Here we look for a crystal among 13 films that contain iridium with a surface energy of 2.81 J/m², within 0.06 J/m², calculating the surface energy with PBEsol in GPAW candidate by candidate. Earlier calculations already give the mean nearest-neighbour distance for every candidate, as listed here.

\begin{tabular}{lrrr}
\hline
candidate & crystal structure & film & mean nearest-neighbour distance (Å) \\
\hline
IrRu(110) & P4/mmm & 9.5 Å & 2.618 \\
CuIr(110) & P4/mmm & 11.3 Å & 2.588 \\
IrW(001) & Pmma & 4.8 Å & 2.649 \\
CoIrSi2(100) & P2\_1 & 9.1 Å & 2.312 \\
CsRb3CuIrC4(11-20) & P3m1 & 10.9 Å & 2.085 \\
NiIrGe2(010) & P2\_1/m & 5.4 Å & 2.377 \\
PtIr(010) & Pmmn & 11.6 Å & 2.657 \\
LiIr(11-20) & WC type & 4.0 Å & 2.563 \\
Ir2SbAsS2(001) & P2\_1 & 5.9 Å & 2.346 \\
AlIr(110) & CsCl type & 10.6 Å & 2.544 \\
IrO2(110) & Pa-3 & 3.4 Å & 1.882 \\
CoIrGe2(001) & P2\_1 & 9.6 Å & 2.400 \\
PtIrSi2(010) & Pmc2\_1 & 12.0 Å & 2.385 \\
\hline
\end{tabular}

Among films that contain iridium, a larger mean nearest-neighbour distance has mostly gone with a higher surface energy in earlier results. That is a useful guide for picking the next candidate. First up is LiIr(11-20), with a result of 2.23 J/m². That is below the target. Next comes PtIr(010), with a larger mean nearest-neighbour distance of 2.657 Å, and it gives 2.82 J/m². That is close enough to 2.81 J/m², which makes this the crystal the search was after.